Tuning the band gap of SnS2 (CdI2 type) by number of layers

At which number of layers does the band gap of SnS2 (CdI2 type) reach 1.309 eV, within 0.010 eV? Calculations with LDA in GPAW 26.7.0 answer this. The crystal structures had been relaxed with PBE+D3(BJ) before these calculations. The available settings are limited to 1, 2, 3 and 5 layers.

Starting at 2 layers gives 1.372 eV. Too high. With one run the direction is unknown, so a second run is made at 3 layers: 1.305 eV. The result is within the tolerance, and the search stops.